CdCl2 (R-3m): determination of the biaxial strain in the (0001) plane that yields a specified in-plane stress

For CdCl2 (R-3m), the biaxial strain in the (0001) plane was sought at which the in-plane stress equals 0.5 GPa to within 0.1 GPa, using GPAW with r2SCAN+D3(BJ). No settings other than -1.5, -0.75, +0.75 and +1.5 % are accessible in the calculations.

Starting at +1.5 % gave 1.0 GPa. As the result is too high and more stretching needs more tensile stress, the search was moved accordingly. With -0.75 %, -0.5 GPa was obtained.

From a straight line through the last two points, the target is expected at approximately +0.75 %, so the nearest available setting, +0.75 %, was used next, giving 0.5 GPa. With this result inside the tolerance, the search was concluded after three runs.